# NaBiS2 (R-3m): finding the biaxial strain in the (0001) plane that gives a chosen minimum direct gap

This section determines the biaxial strain in the (0001) plane at which NaBiS2 (R-3m) attains a minimum direct gap of 1.616 eV, with a tolerance of 0.005 eV. All runs use PBE in VASP 6.6.1. Only the settings -1.5, -1, -0.5 and 0 % can be computed.

Starting at −1.5 %, we obtain 1.716 eV.

The opening run sat at one end of the range of settings. Its value is too high. This leaves only the settings on one side. The search continues with −1 %, which yields 1.683 eV.

The last two runs define a straight line. It meets the target at roughly +0.02 %, so the next run is at 0 %. The value is 1.619 eV.

This lies within the tolerance. The search ends here.